Task for Ba2HfO4 (I4/mmm): tune the pressure until the density hits 7.26 g/cm³, within 0.05 g/cm³. All runs use PBE in Quantum ESPRESSO 7.5. The only settings we can calculate are 0, 4, 8 and 12 GPa.

Starting point 4 GPa. Result: 7.41 g/cm³. So far the value is too high, and pressure raises the density. This points to 0 GPa as the next setting. It gives 7.16 g/cm³. The available settings offer no match. 0 GPa and 4 GPa are neighbours whose results enclose 7.26 g/cm³, and both miss it by more than the tolerance. The nearest is 0 GPa, which gives 7.16 g/cm³, and a straight line between the results crosses the target near 1.6 GPa.